### Crystals of three elements: locating a crystal with a chosen elastic constant C13

We look among 16 crystals of three elements for one with an elastic constant C13 of 52.6 GPa, within 4.0 GPa. The elastic constant C13 is calculated for one candidate at a time, with SevenNet-0 in SevenNet 0.13.0.

For each candidate, the volume per atom is known from earlier calculations. The values are as follows.

| candidate | structure | volume per atom (Å³) |
|---|---|---|
| ScInSe3 | P6_3/mmc | 27.387 |
| K4LiF5 | R-3m | 17.324 |
| Al4GaP5 | I-4 | 20.869 |
| SiSn3O8 | R-3 | 10.478 |
| YAlO3 | R3m | 12.133 |
| B2PN | I-42d | 8.409 |
| Co2NiCu | P-6m2 | 11.203 |
| Si5GeSn2 | P-42m | 23.804 |
| Ti2MoGe2 | P4/mbm | 15.878 |
| CoNiCu2 | I-4m2 | 11.385 |
| Zn2CuO3 | P3m1 | 12.181 |
| Zn2Ga2O5 | P6_3/mmc | 11.384 |
| Ti2GaCo3 | P6_3/mmc | 12.950 |
| Eu2SeO | R-3m | 22.316 |
| Si3GeSn2 | P3m1 | 25.639 |
| LuGaIn2 | P4/mmm | 22.745 |

In earlier results for crystals of three elements, a lower elastic constant C13 mostly comes with a larger volume per atom. Candidates are chosen with this in mind.

First, YAlO3: the elastic constant C13 is 140.4 GPa. Since the value is too high, we try Si5GeSn2. Its volume per atom of 23.804 Å³ is larger. The result is 51.7 GPa. This crystal matches the target of 52.6 GPa. No further candidates are needed.